Among 15 crystals of two elements, we looked for one with a volume per atom of 25.3 Å³, within 0.9 Å³. The volume per atom was calculated with rev-vdW-DF2 in CP2K, candidate by candidate. The mean atomic mass did not need calculating. It was known for all candidates, as follows.

<table>
<tr><th>candidate</th><th>mean atomic mass (u)</th></tr>
<tr><td>InCl (I4/mmm)</td><td>75.1</td></tr>
<tr><td>CO2 (P4_12_12)</td><td>14.7</td></tr>
<tr><td>Hf2Ta3 (C2/m)</td><td>180.0</td></tr>
<tr><td>Cu3P (ReO3 type)</td><td>55.4</td></tr>
<tr><td>As2S3 (C2/m)</td><td>49.2</td></tr>
<tr><td>SiC (R3m)</td><td>20.0</td></tr>
<tr><td>SrTe (rock salt)</td><td>107.6</td></tr>
<tr><td>CaSi2 (R-3m)</td><td>32.1</td></tr>
<tr><td>BaAl2 (cubic Laves)</td><td>63.8</td></tr>
<tr><td>CaF2 (fluorite)</td><td>26.0</td></tr>
<tr><td>HfSe2 (P4_2/nmc)</td><td>112.1</td></tr>
<tr><td>V2O5 (P2_1/m)</td><td>26.0</td></tr>
<tr><td>TeSe3 (Cmmm)</td><td>91.1</td></tr>
<tr><td>InAs (zinc blende)</td><td>94.9</td></tr>
<tr><td>SiSn (wurtzite)</td><td>73.4</td></tr>
</table>

Earlier results for crystals of two elements showed a pattern. Those with a higher mean atomic mass mostly had a larger volume per atom. This guided the choice. First came CaSi2. Its volume per atom was 22.2 Å³. Below the target. A crystal with a higher mean atomic mass was needed. We took As2S3 (49.2 u), which gave 21.3 Å³. The result for As2S3 moved away from the target. This went against the rule of thumb. So mean atomic mass was not all that counted. The search went on. Since the value is too low, the search turns to a higher mean atomic mass, choosing SiSn (73.4 u). It gives 28.2 Å³. From the last two results, a straight line pointed to a mean atomic mass near 63.2 u. We took BaAl2, whose mean atomic mass was 63.8 u. It gave 26.0 Å³. That was within the tolerance, so this crystal was the one sought. No more crystals were tried.